The task is to find the shear strain between [010] and [001] for which the mean nearest-neighbour distance of Co2NiIr (Pmmm) equals 2.499 Å, allowing 0.001 Å. Runs are done with MACE-MPA-0 in MACE. Calculations are limited to the settings 0, +1.2, +2.4 and +3.6 %.

First run at +1.2 %: 2.496 Å. Too low so far, and one run does not show which way to move. Second run at 0 %: 2.499 Å. Inside the tolerance, so search finished. Total: two runs.